The question here is which of 11 crystals that contain oxygen has a transverse speed of sound of 3.118 km/s to within 0.050 km/s. We calculate the transverse speed of sound candidate by candidate with PET-OMat-S, using UPET. The volume per atom of each candidate is known from earlier calculations and is listed below.

```json
[
  {"candidate": "VMnO4", "structure": "Cmmm", "volume per atom (Å³)": 10.04},
  {"candidate": "BaRuO3", "structure": "cubic perovskite", "volume per atom (Å³)": 13.29},
  {"candidate": "Ti2TaVO8", "structure": "Pmmm", "volume per atom (Å³)": 11.14},
  {"candidate": "LiFeAsO4", "structure": "Pnma", "volume per atom (Å³)": 11.66},
  {"candidate": "HfNbO4", "structure": "P2_1", "volume per atom (Å³)": 11.52},
  {"candidate": "ZrHf2MoO8", "structure": "Pmm2", "volume per atom (Å³)": 11.04},
  {"candidate": "Li2TaAsO6", "structure": "R-3", "volume per atom (Å³)": 9.89},
  {"candidate": "RuWO4", "structure": "P-42_1m", "volume per atom (Å³)": 11.31},
  {"candidate": "SrCo3O4", "structure": "Pm-3m", "volume per atom (Å³)": 12.12},
  {"candidate": "ZrO2", "structure": "P4_2/nmc", "volume per atom (Å³)": 11.56},
  {"candidate": "La2ZnSiO6", "structure": "P4/mmm", "volume per atom (Å³)": 11.55}
]
```

We are guided by earlier results for crystals that contain oxygen, in which a larger volume per atom mostly came with a lower transverse speed of sound.

For Ti2TaVO8, the first candidate, we obtain 3.856 km/s.

To bring the result down, we pick a crystal with a larger volume per atom, namely SrCo3O4 (12.12 Å³), and obtain 3.380 km/s.

The result exceeds the target, which points to a larger volume per atom. We therefore take BaRuO3 (13.29 Å³) and obtain 3.135 km/s.

This is within the tolerance of the target value, so this crystal is the one we were looking for, found after three runs.